The pressure at which Rh (fcc) reaches a given volume per atom

Using PBEsol in Quantum ESPRESSO, we look for the pressure that gives Rh (fcc) a volume per atom of 13.33 Å³, within 0.02 Å³. We are restricted to the settings 0, 2, 4, 6 and 8 GPa, since these are the only ones for which calculations can be run.

Starting at 0 GPa, we find 13.53 Å³.

The value so far is too high. Since pressure lowers the volume per atom, the next setting lies on the side that corrects this, and it is 2 GPa. It gives 13.45 Å³.

The step was in the right direction but too short. A run further on, at 4 GPa, gives 13.36 Å³.

The last step went the right way but not far enough, so the next run is made further on, at 6 GPa. It gives 13.28 Å³.

Here the search finds no suitable setting. The target of 13.33 Å³ falls between the results for 4 GPa and 6 GPa, yet both miss it by more than the tolerance. The best available choice is 4 GPa, with 13.36 Å³. Linear interpolation between the two results suggests the target would be met at about 4.7 GPa.